# Tuning the uniaxial stress of Ru11Mo (R32) by strain along [1-100] under uniaxial stress

My aim in this section is to find the strain along [1-100] under uniaxial stress at which Ru11Mo (R32) attains a uniaxial stress of -1.63 GPa, to within 0.30 GPa. The calculations were done with GFN1-xTB, using tblite 0.8.0. The available data are limited to the settings -1, -0.5, +0.5 and +1 %.

The run at -1 %, with which I began, gives -3.35 GPa. It is known that more stretching needs more tensile stress. With the current value too low, this points me towards -0.5 %, where the result is -1.63 GPa. I thus arrive at -0.5 %, where the value of -1.63 GPa satisfies the target of -1.63 GPa.